This section looks for the strain along the line at right angles to a shortest lattice vector under uniaxial stress at which the band gap of W2Mo2Se3S5 (single layer) is 1.394 eV, within 0.020 eV. All runs use r2SCAN in GPAW. Calculations can be carried out only at the following settings: 0, +1.2, +2.4 and +3.6 %.

The search starts at 0 %, which gives 1.694 eV.
With the first run at the end of the available range and its result too high, all remaining candidates lie on one side. +1.2 % is tried next and gives 1.589 eV.
From a linear estimate through the last two runs, the target lies near +3.4 %. The run at +3.6 %, the closest available, gives 1.385 eV.
Here the result falls within the tolerance, which concludes the search.